Runs with PET-OMAD-S in UPET 0.3.1 determine the pressure at which Ta2C (CdI2 type) has a volume per atom of 13.42 Å³, within 0.02 Å³. Runs are possible at 0, 3, 6 and 9 GPa only.

A first run at 0 GPa returns 13.59 Å³. The value so far is too high. Since pressure lowers the volume per atom, the search moves to 6 GPa, which gives 13.26 Å³. The last two runs, joined by a straight line, point to about 3.1 GPa. The search takes 3 GPa, the nearest available, and obtains 13.42 Å³. With this result inside the tolerance, the search concludes after three runs.